Calculations with PBE in VASP serve to find the biaxial strain in the (001) plane that brings the mean nearest-neighbour distance of RbAlO2 (Pna2_1) to 2.05 Å, to within 0.01 Å. Calculations are available only at -3, -2, -1 and 0 %, so the answer must be chosen from these settings.

The first run, at 0 %, gives 2.07 Å. The value so far is too high. Since stretching a crystal usually moves its atoms apart, the next run uses −1 %, which gives 2.05 Å. The result is within the tolerance, which ends the search after two runs.